Which of 10 sheets that contain selenium has an interlayer binding energy of 0.332 J/m² within 0.010 J/m²? Interlayer binding energy is calculated one candidate at a time with MACE-MPA-0+D3(BJ) in MACE. Known layer spacings of the candidates, taken from earlier calculations, are listed below.

```
candidate                           form  layer spacing (Å)
GaInSe2          turned 180°, Se over Se               9.22
Ga2TeSe          turned 180°, Te over Ga               8.14
Sb2Te2Se            parallel, Te over Se              10.83
MoTeSe              parallel, Te over Se               7.41
BiSbTe2Se        turned 180°, Te over Te              10.08
WTeSe      turned 180°, Se over a hollow               6.57
ScSbTeSe2           parallel, Te over Se              10.50
InSbTe2Se           parallel, Te over Te              10.63
WSeS        turned 180°, S over a hollow               6.29
InSe       turned 180°, Se over a hollow               8.48
```

Earlier results for sheets that contain selenium show that a larger layer spacing mostly goes with a lower interlayer binding energy. This guides the choice of candidates.

InSe first. Its interlayer binding energy comes out as 0.282 J/m². Since the result falls short, the next pick has a smaller layer spacing: Ga2TeSe at 8.14 Å, yielding 0.339 J/m². This crystal is the one looked for, and the search ends here.